Search among crystals of three elements for a chosen mean nearest-neighbour distance

Among 11 crystals of three elements, which has a mean nearest-neighbour distance of 2.22 Å, within 0.03 Å? To find out, we calculated the mean nearest-neighbour distance of one candidate at a time with MACE-MPA-0+D3(BJ) in MACE 0.3.16. We list below the mean atomic mass of all candidates, which is known beforehand.

<table>
<tr><th>candidate</th><th>structure</th><th>mean atomic mass (u)</th></tr>
<tr><td>ZrSnS4</td><td>Imma</td><td>56.4</td></tr>
<tr><td>SiCO4</td><td>Imm2</td><td>17.3</td></tr>
<tr><td>ZrGeO4</td><td>Cmmm</td><td>38.0</td></tr>
<tr><td>Ge3N2O3</td><td>Cmcm</td><td>36.7</td></tr>
<tr><td>TaAlO4</td><td>P-4m2</td><td>45.3</td></tr>
<tr><td>AlAsO4</td><td>I-4</td><td>27.7</td></tr>
<tr><td>BiSb3Se6</td><td>Cm</td><td>104.8</td></tr>
<tr><td>Mg3AsP</td><td>P-42m</td><td>35.8</td></tr>
<tr><td>HfTiO4</td><td>P-4m2</td><td>48.4</td></tr>
<tr><td>LuYO3</td><td>C2/m</td><td>62.4</td></tr>
<tr><td>In2Ge2O7</td><td>C2/m</td><td>44.3</td></tr>
</table>

Among crystals of three elements, a higher mean atomic mass mostly goes with a larger mean nearest-neighbour distance, according to earlier results. This guides which candidate to try next.

Starting with TaAlO4, we obtain a mean nearest-neighbour distance of 1.91 Å. The value lies below the target. A crystal with a higher mean atomic mass is therefore next: LuYO3, whose mean atomic mass is 62.4 u. It gives 2.22 Å. This crystal therefore meets the requirement, and no further candidates need to be calculated.